At what strain along [001] under uniaxial stress does Ge (diamond) have a density of 5.383 g/cm³, within 0.005 g/cm³? Tersoff runs in LAMMPS are used to find out. Runs are possible only at -2, -1, 0, +1 and +2 %.

At 0 %, the first result is 5.330 g/cm³.
Because stretching a crystal usually lowers its density, a value that is too low calls for a move toward -1 %. There the result is 5.357 g/cm³.
Drawing a straight line through the last two results puts the target at about -2.0 %. The run at -2 %, the nearest setting, gives 5.384 g/cm³.
Close enough to 5.383 g/cm³. The search stops after three runs.